### The elastic constant C11 of crystals that contain manganese and the selection of a candidate

Which of 12 crystals that contain manganese has an elastic constant C11 of 259.8 GPa, within 6.0 GPa, is settled here by calculating the candidates one after another with SevenNet-0 in SevenNet 0.13.0. The table below lists the mean nearest-neighbour distance of each candidate, taken from earlier calculations.

| candidate | structure | mean nearest-neighbour distance (Å) |
|---|---|---|
| VMnZnAl9 | P-6m2 | 2.62 |
| MnSn3Te4 | Pm-3m | 3.15 |
| Zr2NbMn8Al | P3m1 | 2.51 |
| YMnAs2 | P4/nmm | 2.66 |
| ZrMnO3 | R3c | 2.09 |
| VMnSb2 | P-3m1 | 2.74 |
| MnFeCo3Ni3 | R-3m | 2.50 |
| LaMnAs | P4/nmm | 2.73 |
| MnHgO3 | cubic perovskite | 2.08 |
| NbMnAlCo | F-43m | 2.59 |
| Sr2ZrMnO6 | P4/mmm | 2.13 |
| Ca2MnFeSi2 | P-4m2 | 2.58 |

Among crystals that contain manganese, a larger mean nearest-neighbour distance has mostly gone with a lower elastic constant C11 in earlier results, and the choice of candidates follows this. A first calculation for Zr2NbMn8Al yields 212.5 GPa. Next comes Sr2ZrMnO6, chosen for its smaller mean nearest-neighbour distance of 2.13 Å because the last result was too low, and it yields 261.1 GPa. Since the result is close enough to the target of 259.8 GPa, this is the crystal sought, found after two runs.